Target: a Young's modulus of 46 GPa ± 1 GPa. Candidates: 8 crystals of space group Fm-3m that contain chlorine. Method: MACE-MPA-0, MACE, one candidate per run. The table below lists the formation energy of each candidate, taken from earlier calculations.

\begin{tabular}{lr}
\hline
candidate & formation energy (eV/atom) \\
\hline
Li6ZnCl8 & -1.7723 \\
Li6MnCl8 & -1.7761 \\
Cs2PbCl6 & -1.4841 \\
CaLi6Cl8 & -2.0057 \\
K3PCl6 & -1.4344 \\
Li6CdCl8 & -1.7648 \\
Li6HgCl8 & -1.6485 \\
Li6MgCl8 & -1.9299 \\
\hline
\end{tabular}

For crystals of space group Fm-3m that contain chlorine, previous results show that the Young's modulus is mostly lower where the formation energy is higher. The next candidate is chosen with this in mind.

The calculation of K3PCl6, as first candidate, yields 13 GPa.

This is too low, so a crystal with a lower formation energy is taken next: Li6MgCl8, with -1.9299 eV/atom. It gives 46 GPa.

This crystal meets the target of 46 GPa, which concludes the search after two runs.